I have 15 crystals of four elements to choose from and want one with a minimum direct gap of 0.79 eV, within 0.09 eV. The minimum direct gap is calculated with PBE in VASP 6.6.1, candidate by candidate. The table shows the formation energy of the candidates, taken from earlier calculations.

```
candidate    structure  formation energy (eV/atom)
Pb2ClOF           Cmme                       −1.60
MgZn3Te2S2        P3m1                       −0.73
Al3GaSb2As2       Fmm2                       −0.27
ZnPb5Se2S4        C2/m                       −0.50
BaCaZr2O6         Cmcm                       −3.28
Zr2HfGeO8        P-4m2                       −2.86
Mg4PTe2Br         Pmm2                       −0.83
HfTi2GeO8         Pmmm                       −2.77
Li2NbSbO6         Amm2                       −1.95
Cd4PTe2Br         Pmm2                       −0.41
TaSi2AsO8        I-4m2                       −2.29
Ba2HfTiO6         P4mm                       −3.24
Cs2TaNbO6         Pmm2                       −2.54
HfSi2SnO8         Cmmm                       −2.45
AlInB2N4            Pm                       −0.56
```

For crystals of four elements, earlier results suggest that the minimum direct gap is mostly smaller where the formation energy is higher. I let this guide the search. My first calculation is for Ba2HfTiO6, and it gives 2.45 eV. That is too high, so I turn to a crystal with a higher formation energy: Pb2ClOF, whose formation energy is −1.60 eV/atom. It gives 2.75 eV. With Pb2ClOF the value moved the wrong way, which shows that the formation energy is not the only thing that matters. The search goes on. To bring the value down, I go to a crystal with a higher formation energy: Al3GaSb2As2 (−0.27 eV/atom). It gives 0.49 eV. If I draw a straight line through the last two results, the target falls at a formation energy of about −0.45 eV/atom. The closest remaining candidate is Cd4PTe2Br, at −0.41 eV/atom, and it yields 0.31 eV. For Cd4PTe2Br the result went against the rule of thumb and away from the target. This tells me that more than the formation energy matters, and I go on with the search. To bring the value up, I go to a crystal with a lower formation energy: Mg4PTe2Br (−0.83 eV/atom). It gives 1.33 eV. From the last two results, a straight line suggests a formation energy near −0.61 eV/atom. I take AlInB2N4, the nearest of those left at −0.56 eV/atom, and obtain 0.76 eV. This candidate is the one I wanted, found after six runs.